The question is which of 10 crystals that contain selenium has a band gap of 0.4 eV, within 0.1 eV. I calculated the band gap for one candidate at a time, with LDA (VWN) in FLEUR MaX-R8.1. The crystal structures had been relaxed beforehand with PBE, a different method from the one used here.

Each candidate's mean atomic mass is already available. I list them below.

| candidate | structure | mean atomic mass (u) |
|---|---|---|
| NdSe | rock salt | 111.6 |
| Pb3SeS2 | Imm2 | 127.4 |
| Hg2SeS | P3m1 | 128.1 |
| Cd2TeSe | R3m | 107.8 |
| CdPbSeS | R3m | 107.7 |
| Zn2SeS | P3m1 | 60.4 |
| CdSnSe2 | R-3m | 97.3 |
| Cd2SeS | P3m1 | 84.0 |
| CdHgSeS | Pmm2 | 106.0 |
| BeSe | zinc blende | 44.0 |

The choice was guided by earlier results for crystals that contain selenium. In those, a higher mean atomic mass mostly came with a smaller band gap.

The first candidate is CdPbSeS. Its band gap comes out as 1.0 eV. The result is above the target. I moved to a crystal with a higher mean atomic mass, Hg2SeS with 128.1 u. It comes out at 0.0 eV. The linear estimate from the last two results points to a mean atomic mass near 119.9 u. The closest remaining candidate is Pb3SeS2, with 127.4 u. Its result is 0.3 eV. This is the one. The search among the crystals stops here.